Target: a mean nearest-neighbour distance of 2.347 Å, within 0.030 Å, among 9 crystals of space group Imm2. Each candidate is calculated in turn with LAK in VASP. The candidates, with their known mean atomic mass:

```json
[
  {"candidate": "TaNbP2", "mean atomic mass (u)": 84},
  {"candidate": "Ti2SiGeO8", "mean atomic mass (u)": 27},
  {"candidate": "Zr2SiGeO8", "mean atomic mass (u)": 34},
  {"candidate": "AlGaInN3", "mean atomic mass (u)": 42},
  {"candidate": "TaNbAs2", "mean atomic mass (u)": 106},
  {"candidate": "Hf2SiGeO8", "mean atomic mass (u)": 49},
  {"candidate": "WMo3N2", "mean atomic mass (u)": 83},
  {"candidate": "CoPtRuSi6", "mean atomic mass (u)": 58},
  {"candidate": "TiVWN3", "mean atomic mass (u)": 54}
]
```

Among crystals of space group Imm2, a higher mean atomic mass has mostly gone with a larger mean nearest-neighbour distance in earlier results. The search uses this as a guide. TaNbAs2 comes first and gives 2.643 Å. Since the value exceeds the target, TaNbP2 follows, with a lower mean atomic mass (84 u) and a result of 2.554 Å. The last two results, joined by a straight line, point to a mean atomic mass of about 33 u. The nearest candidate left is Zr2SiGeO8 (34 u), which gives 1.861 Å. This is too low, so a crystal with a higher mean atomic mass is next: CoPtRuSi6, at 58 u. It gives 2.332 Å. With the target of 2.347 Å met within tolerance, this crystal ends the search. In total, four runs were made.